Among 11 crystals that contain chlorine, find one with an elastic constant C11 of 45 GPa (tolerance 3 GPa). Calculations: LDA in VASP, one candidate per run.

Each candidate's formation energy, from earlier calculations:

| candidate | structure | formation energy (eV/atom) |
|---|---|---|
| CaCl2 | fluorite | -2.6120 |
| CaClF | P4/nmm | -3.4834 |
| K2TeCl6 | Fm-3m | -1.4335 |
| Rb3ICl2 | P-6m2 | -1.9539 |
| Li5Br2Cl3 | R-3m | -1.9364 |
| BaClF | P4/nmm | -3.5050 |
| Rb2TeCl6 | Fm-3m | -1.4815 |
| PbClF | P4/nmm | -1.9934 |
| BaCaCl2F2 | P4mm | -3.4691 |
| Na3ICl2 | P-6m2 | -1.7458 |
| SrClF | P4/nmm | -3.5409 |

For crystals that contain chlorine, previous calculations show formation energy and elastic constant C11 mostly moving in opposite directions: a higher formation energy, a lower elastic constant C11. The choice follows from that.

K2TeCl6 goes first and gives an elastic constant C11 of 33 GPa. Too low. A lower formation energy should help, so the next candidate is Na3ICl2, with a formation energy of -1.7458 eV/atom. It gives 44 GPa. It matches 45 GPa, which ends the search after two runs.